Calculations with PET-OMat-S in UPET were run to find the strain along [001] under uniaxial stress that brings the mean nearest-neighbour distance of LaScO3 (Pnma) to 2.164 Å, within 0.001 Å. Calculations can only be run at -1.5, 0, +1.5 and +3 %.

At 0 %, the first run gives 2.172 Å. It is known that stretching a crystal usually moves its atoms apart. As the current value is too high, the next setting is -1.5 %, and it gives 2.164 Å. Since the result falls within the tolerance of the target, the search ends.